Target maximum zone-centre phonon frequency without LO shift in crystals of three elements: candidate search

Target: a maximum zone-centre phonon frequency without LO shift of 408 cm⁻¹, within 20 cm⁻¹, among 14 crystals of three elements. Candidates are calculated one at a time with SevenNet-l3i5 in SevenNet 0.13.0.

For each candidate the mean atomic mass is known in advance:

| candidate | mean atomic mass (u) |
|---|---|
| FeCoSn2 (P6/mmm) | 88.0 |
| Y2Si2S7 (C2/m) | 41.7 |
| Sn2Pb3O7 (I4/mmm) | 80.9 |
| RbAgSe (half-Heusler) | 90.8 |
| SrSbP (P4/nmm) | 80.1 |
| Cd2TeSe (P3m1) | 107.8 |
| Al3Ni2Rh (P-3m1) | 50.2 |
| GaInSb2 (P-4m2) | 107.0 |
| Pt4Si3Ge (Pmn2_1) | 117.2 |
| Ho2ZnPd (P4/mmm) | 125.4 |
| ScInO3 (R32) | 41.6 |
| Y2ZnPt (P4/mmm) | 109.6 |
| AgPO3 (R-3c) | 37.4 |
| AlIn5P6 (Cm) | 65.6 |

Among crystals of three elements, a higher mean atomic mass mostly goes with a lower maximum zone-centre phonon frequency without LO shift, according to earlier results. The search uses this. GaInSb2 is calculated first: 178 cm⁻¹. That is too low. Next comes a crystal with a lower mean atomic mass: AlIn5P6, at 65.6 u. It gives 401 cm⁻¹. This is the crystal that was sought. The search ends.